**Tuning the uniaxial stress of Si2C3 (I-4m2) by varying the strain along [001] under uniaxial stress**

Using the chgnet package with CHGNet 0.3.0, we search for the strain along [001] under uniaxial stress at which the uniaxial stress of Si2C3 (I-4m2) equals -4.7 GPa within 0.4 GPa. Calculations are possible at -2.4, -1.2, +1.2 and +2.4 %, but not at any setting in between.

The first run, at +2.4 %, gives 4.2 GPa. Our value is too high. It is known that more stretching needs more tensile stress, so the search continues with -1.2 %. This gives -2.1 GPa.

A straight line through the last two runs reaches the target at about -2.7 %. The nearest available setting is -2.4 %, which gives -4.5 GPa. As this falls within the tolerance, we stop the search, having made three runs in total.